# Screening crystals that contain sulfur for a target minimum direct gap

To find which of 10 crystals that contain sulfur reaches a minimum direct gap of 1.011 eV (within 0.040 eV), candidates were run one by one with revPBE+D3 in GPAW.

Known values of the mean nearest-neighbour distance, from earlier calculations, are as follows.

| candidate | mean nearest-neighbour distance (Å) |
|---|---|
| AgAsS2 (R-3m) | 2.630 |
| GaSBr (Pmmn) | 2.476 |
| Zn4SeS3 (P3m1) | 2.335 |
| Zn2SeS (P3m1) | 2.350 |
| Ga2SeS (P6_3mc) | 2.424 |
| AgBiS2 (R-3m) | 2.803 |
| Cd4SeS3 (P3m1) | 2.538 |
| In2S3 (R-3c) | 2.559 |
| Cd2TeS (P3m1) | 2.599 |
| ZnS (wurtzite) | 2.320 |

Among crystals that contain sulfur, a larger mean nearest-neighbour distance has mostly gone with a smaller minimum direct gap in earlier results, and the search uses this as a guide. A first calculation for In2S3 returns 0.716 eV. That is too low, so a crystal with a smaller mean nearest-neighbour distance is next: GaSBr, with a mean nearest-neighbour distance of 2.476 Å. It gives 1.480 eV. The next choice follows a straight line through the last two results, which reaches the target at a mean nearest-neighbour distance near 2.527 Å. Nearest remaining is Cd4SeS3 (2.538 Å), with 0.996 eV. Since this crystal fits, the search stops after three runs.